Selecting among crystals that contain tin by their density

The aim is to find, among 13 crystals that contain tin, a crystal whose density is 6.2 g/cm³ to within 0.1 g/cm³. Candidates were calculated one after another using PBE in VASP 6.6.1. For every candidate, the mean atomic mass is known beforehand and given below.

```
candidate           mean atomic mass (u)
Sr2ZrSnO6 (I4/m)                   48.12
NaSnIBr2 (P4/mmm)                  85.68
Ge2SnC2 (R3m)                      57.60
LiBe2GeSn (P4/nmm)                 43.26
Sn4Se3S (Pm-3m)                    92.98
Li4In2SnPb (R-3m)                  72.91
InSn3 (Cu3Au type)                117.74
SiGeSn3 (R3m)                      91.37
Sr2ZrSnO6 (P4/mcc)                 48.12
Ge7Sn2Pb3 (P3m1)                  113.95
Cu2SnP2Cl2 (Fmm2)                  54.09
Hf2SiSnO8 (Pmm2)                   52.65
HfSi2SnO8 (P2_1)                   40.11
```

The selection is guided by earlier results for crystals that contain tin: in these, a higher mean atomic mass mostly goes with a higher density.

The value obtained for Hf2SiSnO8, the starting candidate, is 3.3 g/cm³. The value lies below the target. InSn3, whose mean atomic mass is higher at 117.74 u, is therefore calculated next and gives 7.0 g/cm³. The value lies above the target. Sn4Se3S, whose mean atomic mass is lower at 92.98 u, is therefore calculated next and gives 5.7 g/cm³. The next candidate is Ge7Sn2Pb3, selected for its higher mean atomic mass of 113.95 u, since the previous value was too low. Its result is 6.2 g/cm³. Since the value is within the tolerance, this crystal is identified as the one sought, and no further candidates need to be examined.